Controlling the volume per atom of Rb2Se (antifluorite) with the biaxial strain in the (110) plane

The question here is at which biaxial strain in the (110) plane the volume per atom of Rb2Se (antifluorite) comes to 45.15 Å³, to within 0.08 Å³. Calculations with PBE in the unnamed plane-wave code are used to find it. Only the following settings can be computed: 0, +0.8, +1.6 and +2.4 %.

A first run at 0 % gives a value of 44.57 Å³.

We know that stretching a crystal usually gives it more volume. With the current value too low, this points to +1.6 % as the next setting, and the run there gives 45.40 Å³.

If we draw a straight line through the last two results, it meets the target near +1.12 %. We therefore run at +0.8 %, the closest available setting, and obtain 44.98 Å³.

At this point the search stops. The results for +0.8 % and +1.6 %, two adjacent settings, enclose the target of 45.15 Å³, but neither is within the tolerance, and no setting lies between them. Of the two, +0.8 % comes closest with 44.98 Å³. Interpolating linearly, one would expect the target near +1.12 %.